Which crystal has a mean nearest-neighbour distance of 2.142 Å, within 0.030 Å? There are 16 crystals of three elements to choose from. We calculate the mean nearest-neighbour distance for one at a time, with PBEsol in the unnamed code. We start from the mean atomic mass, which is known for all candidates:

```
candidate,mean atomic mass (u)
MnAl2B6 (R-3m),19.31
CeZr3O8 (Pm-3m),45.15
HfTiSi4 (C2/m),56.45
HfTi3N4 (I4/mmm),47.26
Ge2SiN4 (R3m),32.77
AlIn6As7 (I-4m2),88.60
WSnO5 (Amm2),54.65
Ni3Ag2Sn2 (Cm),89.89
InAu6Sn (P-6m2),176.92
SrRu2O6 (P-31m),42.86
Ti3P2N2 (P2_1/m),33.37
SiGeO4 (C2/m),27.45
Hf2Al3Ni (R-3m),82.77
TiNi4Ge3 (Im-3m),62.57
HfSi3O8 (P3m1),32.56
SnPbO3 (Cmcm),74.78
```

To choose, we look at earlier results for crystals of three elements. There, a larger mean nearest-neighbour distance mostly goes with a higher mean atomic mass. The first candidate is SrRu2O6. Its mean nearest-neighbour distance comes out as 1.991 Å. We are too low. A crystal with a higher mean atomic mass should help. HfTiSi4 has 56.45 u and gives 2.510 Å. Fit a straight line to the last two results. The target then lies at a mean atomic mass of roughly 46.81 u. So we take HfTi3N4, whose mean atomic mass is 47.26 u. It gives 2.130 Å. This crystal meets the target of 2.142 Å. We stop after three runs.